This report covers a search for the share of Hf replaced by Zr that gives HfO2 (P4_2/nmc) a lattice parameter c of 5.222 Å within 0.002 Å, based on M06-SX calculations in VASP 6.6.1. Only 0, 25, 50, 75 and 100 % are available as settings for the runs.

A first run at 25 % gives a value of 5.209 Å. Below target. A run at 75 % is added to determine the direction and returns 5.231 Å. A straight line through the two latest points meets the target near 55 %, so 50 % is chosen. Result: 5.221 Å. That meets the target of 5.222 Å within the set tolerance, so no further runs are needed.